Using PW91 in SIESTA 5.4.2, we look for the pressure that brings the lattice parameter c of Ag4Bi (Ccce) to 4.9777 Å, within 0.0020 Å. Calculations are available at 0, 0.5, 1 and 1.5 GPa and at no other settings.

At 0 GPa, the first run gives a value of 4.9890 Å. We know that pressure usually shortens the lattice parameters. With the current value too high, this points to 0.5 GPa as the next setting, which gives 4.9781 Å. Since this is close enough to 4.9777 Å, the search is complete.